## Finding the biaxial strain in the (0001) plane that gives HfNb2CN2 (P3m1) a chosen density

For HfNb2CN2 (P3m1), the density should reach 9.57 g/cm³, give or take 0.02 g/cm³. The setting varied is the biaxial strain in the (0001) plane, and each run uses SevenNet-0 in SevenNet. Runs are available only at the following settings: -1.5, 0, +1.5 and +3 %.

The search starts at 0 %, which gives 9.78 g/cm³. So far the result is too high. It is known that stretching a crystal usually lowers its density, which points the search toward +3 %. That run gives 9.56 g/cm³. The result lies within the tolerance, and the search is finished.